### Crystals of space group I-42d that contain fluorine screened by lattice parameter a

Our candidates are 9 crystals of space group I-42d that contain fluorine. The goal is a lattice parameter a of 7.68 Å, within 0.02 Å. Each calculation uses PBE+U in VASP and covers one crystal. For each candidate we already know the mean atomic mass. The table lists it.

| candidate | mean atomic mass (u) |
|---|---|
| MnP2F12 | 23 |
| MnAs2F12 | 29 |
| FeSb2F12 | 35 |
| NiP2F12 | 23 |
| FeP2F12 | 23 |
| MnCr2F12 | 26 |
| MnIr2F12 | 44 |
| FeAs2F12 | 29 |
| MnBi2F12 | 47 |

We can lean on earlier results for crystals of space group I-42d that contain fluorine. In those, crystals with a higher mean atomic mass mostly had a larger lattice parameter a. The choice follows this trend. Our first calculation is for FeSb2F12. It gives 7.88 Å. Too high. The next candidate should have a lower mean atomic mass. We choose MnAs2F12, whose mean atomic mass is 29 u, and get 7.67 Å. It meets the target within the tolerance. We have found our crystal.